We are looking for a bulk modulus of 142.0 GPa, within 8.0 GPa, among 14 crystals of space group Pmn2_1. The bulk modulus is calculated for one crystal at a time, with PBEsol in VASP. From earlier calculations we already know the volume per atom of every candidate:

```
candidate  volume per atom (Å³)
OsSnO                    15.501
GaInS2                   21.357
B2PN                      8.551
Ga2PN                    15.273
AlInAsP                  24.057
ScAlAsP                  22.192
InBAsP                   18.666
GaAlN2                   10.910
AlInSe2                  23.856
TiWO4                    10.756
Al2SeS                   24.240
AlTlAsP                  24.695
Al2PN                    14.568
AlInAs2                  25.373
```

To choose the next candidate, we use a trend from earlier results for crystals of space group Pmn2_1: where the volume per atom is larger, the bulk modulus is mostly lower.

First up is TiWO4, with a result of 245.0 GPa. Too high a result points to a larger volume per atom, and GaInS2, at 21.357 Å³, is calculated next, yielding 35.9 GPa. Drawing a straight line through the last two points, we expect the target near a volume per atom of 15.978 Å³. The closest candidate left is OsSnO, at 15.501 Å³. Its result is 75.4 GPa. This is too low, so a crystal with a smaller volume per atom is chosen next: GaAlN2, with a volume per atom of 10.910 Å³. It gives 196.1 GPa. Using a linear estimate through the last two points, we aim for a volume per atom of about 12.968 Å³. That leads us to Al2PN, with 14.568 Å³, and the result is 119.3 GPa. The search ends without finding a suitable crystal. By our rule and the values computed so far, the volume per atom should lie between 10.910 Å³ and 14.568 Å³, yet none of the remaining candidates falls there. The closest result was for Al2PN, which gave 119.3 GPa.